At what pressure does the lattice parameter a of NiAu3 (Cu3Au type) reach 3.9315 Å, to within 0.0030 Å? We answer this with calculations using PBEsol in GPAW. Runs are available at 0, 2, 4, 6 and 8 GPa only, so the answer must be sought among these settings.

A first calculation at 0 GPa yields 3.9708 Å. As the current value is too high and pressure usually shortens the lattice parameters, the search moves to 4 GPa. This gives 3.9435 Å.

The straight line through the last pair of points crosses the target at about 5.8 GPa, so the next run is at 6 GPa, the nearest setting. It yields 3.9310 Å. This is within the tolerance, so the search stops here.